# Mean nearest-neighbour distance across crystals that contain zinc: search for a target value

Which of 10 crystals that contain zinc has a mean nearest-neighbour distance of 2.47 Å, within 0.02 Å? The mean nearest-neighbour distance is calculated with PBE+D3(BJ) in VASP, one candidate at a time. The table below lists the mean atomic mass of each candidate, which is already known.

| candidate | structure | mean atomic mass (u) |
|---|---|---|
| TiZnPbS4 | R3m | 64.1 |
| ZnSnSe2 | R3m | 85.5 |
| Zn3In2S6 | P3m1 | 56.2 |
| MgZnO2 | Pmma | 30.4 |
| ZnSe2 | Pa-3 | 74.4 |
| ZnSn5O6 | Pmm2 | 62.9 |
| BaZnF4 | R-3m | 46.5 |
| Zn2TeSe | R3m | 84.3 |
| MgZn3O4 | P3m1 | 35.6 |
| MgZn2CdTe4 | P-4m2 | 97.2 |

For crystals that contain zinc, a higher mean atomic mass has mostly gone with a larger mean nearest-neighbour distance in earlier results. The choice is guided by that.

Starting with MgZn2CdTe4 gives 2.69 Å.

That is too high, so a crystal with a lower mean atomic mass is next: ZnSe2, whose mean atomic mass is 74.4 u. It gives 2.47 Å.

The search ends here, after two runs: this crystal meets the target, 2.47 Å.